# Finding the share of Ga replaced by Al that gives Ga4As3P (Amm2) a chosen volume per atom

For Ga4As3P (Amm2), we search for the share of Ga replaced by Al that gives a volume per atom of 21.992 Å³ within 0.010 Å³. The calculations use PBEsol in VASP. Only the settings 0, 12.5, 50, 87.5 and 100 % are open to calculation.

The search begins at 87.5 %, where the result is 22.250 Å³. The value is too high. With only one run we cannot tell the direction, so we try 100 % as well and obtain 22.281 Å³. This moves away from the target, so the next run lies on the other side, at 50 %. It gives 22.152 Å³. The result approaches the target but does not reach it. A run further on, at 12.5 %, gives 22.038 Å³. We move further in the same direction, to 0 %, since the last step falls short. This yields 21.992 Å³. This lies within the tolerance of the target, so the search ends.